Tuning the product of resistivity and mean free path of MgAg (CsCl type) by pressure

The aim is to find the pressure at which the product of resistivity and mean free path of MgAg (CsCl type) reaches 8.639 ×10⁻¹⁶ Ω m², within 0.030 ×10⁻¹⁶ Ω m². This is determined with PBEsol calculations in SIESTA. Runs are available at 0, 5, 10 and 15 GPa and at no intermediate or further settings.

At 5 GPa, the first calculation gives 8.873 ×10⁻¹⁶ Ω m². The result is too high. A second run at 15 GPa is needed to see the direction of the change and gives 8.473 ×10⁻¹⁶ Ω m². A linear estimate based on the last two runs gives 10.9 GPa. This is rounded to the nearest available setting, 10 GPa, which gives 8.659 ×10⁻¹⁶ Ω m². Since this is close enough to 8.639 ×10⁻¹⁶ Ω m², the search is complete.